Calculations with PBEsol in the unnamed code are used to find which of 12 crystals of space group P4/mmm that contain ruthenium has a maximum zone-centre phonon frequency without LO shift of 327.0 cm⁻¹. Candidates are taken one by one, and a deviation of up to 7.0 cm⁻¹ is accepted.

The mean atomic mass of every candidate is known beforehand:

| candidate | mean atomic mass (u) |
|---|---|
| Cu2RuMo | 81.0 |
| Fe2PtRu | 102.0 |
| Ti2NbRu3 | 82.0 |
| NbRu | 97.0 |
| Ti3Ru2W | 88.3 |
| Ta3GaRu2 | 135.8 |
| Al2NiRu | 53.4 |
| PdRuSi2 | 65.9 |
| Fe2PdRu | 79.8 |
| Fe2NiRu | 67.9 |
| Al3Cu2Ru | 51.5 |
| TaNb2Ru3 | 111.7 |

Among crystals of space group P4/mmm that contain ruthenium, a higher mean atomic mass mostly goes with a lower maximum zone-centre phonon frequency without LO shift, according to earlier results. The search uses this as a guide. The search starts with NbRu, which gives 153.9 cm⁻¹. The result is below the target. A crystal with a lower mean atomic mass is next, Al3Cu2Ru at 51.5 u, and it gives 397.6 cm⁻¹. A linear estimate through the last two points gives a mean atomic mass of about 64.7 u. The nearest candidate still untried is PdRuSi2, at 65.9 u, and it gives 405.6 cm⁻¹. The rule of thumb fails for PdRuSi2, whose result moved away from the target. The mean atomic mass is only part of the picture. The search goes on. Since the value is too high, Ti2NbRu3 is chosen next for its higher mean atomic mass, 82.0 u. It gives 325.1 cm⁻¹. This is the crystal the search was aiming for.